Target volume per atom of V3Al3N8 (P-6) and the strain along [1-100] under uniaxial stress that yields it

This section determines the strain along [1-100] under uniaxial stress that gives V3Al3N8 (P-6) a volume per atom of 12.380 Å³, within 0.005 Å³, from PBEsol calculations in VASP 6.6.1. The available settings are limited to -1.6, -0.8, 0, +0.8 and +1.6 %.

At 0 %, the first calculation yields 12.406 Å³. The current value is too high. Since stretching a crystal usually gives it more volume, the next run uses −0.8 % and gives 12.380 Å³. The result meets the target of 12.380 Å³ within the tolerance, so the search stops after two runs.